Screening elemental crystals by Fermi velocity

We want a crystal with a Fermi velocity of 4.419 ×10⁵ m/s, within 0.400 ×10⁵ m/s, from a list of 11 elemental crystals. Method: r2SCAN+D4, program: VASP, one candidate per run.

The table below gives the volume per atom of each candidate, taken from earlier calculations.

```
candidate  structure  volume per atom (Å³)
Ag              R-3m                 17.07
Ba               bcc                 64.68
Na               bcc                 38.47
Ca               fcc                 42.81
Li               bcc                 20.96
Al               fcc                 15.68
K                bcc                 75.08
In             Pm-3m                 27.88
In               bcc                 26.23
Bi             Pm-3m                 34.04
Sb               fcc                 26.66
```

Among elemental crystals, a larger volume per atom mostly goes with a lower Fermi velocity in earlier results. We use that to guide the choice.

Al goes first and gives 15.413 ×10⁵ m/s. Too high, so we chose Ba, with a larger volume per atom of 64.68 Å³. It gives 4.020 ×10⁵ m/s. This is the crystal we were looking for, found after two runs.